**Data for indium-doped crystals: locating a given change in volume per atom**

The aim is to find which of 8 indium-doped crystals has a change in volume per atom of 0.7 %, to within 0.1 %. The change in volume per atom is calculated with GFN1-xTB in tblite 0.8.0, one candidate at a time. For each candidate, the distance to the site's neighbours is already known from previous calculations and is tabulated below.

```
candidate,crystal structure,defect,mean distance to neighbours (Å)
Al2GaP3,Cm,"In-doped, cell of 24 atoms",2.621
TiO2,P4_2/mnm,"In-doped, +1.2% biaxial strain in the (001) plane, cell of 24 atoms",2.152
GeC,R3m,"In-doped, cell of 30 atoms",2.210
SiGe2Sn,P3m1,"In-doped, cell of 32 atoms",2.673
AlGa2As3,P6_3mc,"In-doped, cell of 36 atoms",2.654
GeSn,zinc blende,"In-doped, cell of 32 atoms",2.674
Si5GeSnC5,P3m1,"In-doped, cell of 36 atoms",2.292
SiGe3Sn2,P3m1,"In-doped, cell of 36 atoms",2.676
```

The choice is guided by earlier results for indium-doped crystals: within that group, those with a larger distance to the site's neighbours mostly show a smaller change in volume per atom.

Beginning with In-doped Al2GaP3, the result is 1.6 %. The value is too high. A crystal with a larger distance to the site's neighbours is taken next, In-doped SiGe3Sn2 (2.676 Å), and gives -1.0 %. A straight line through the last two results puts the target at a distance to the site's neighbours of about 2.640 Å. Of the candidates left, In-doped AlGa2As3 comes closest (2.654 Å), and it gives 0.0 %. The search ends here without a result. By the rule applied and the data gathered, the distance to the site's neighbours of the wanted crystal ought to lie between 2.621 Å and 2.654 Å. No remaining candidate has a value in this window. The closest approach was 0.0 %, for In-doped AlGa2As3.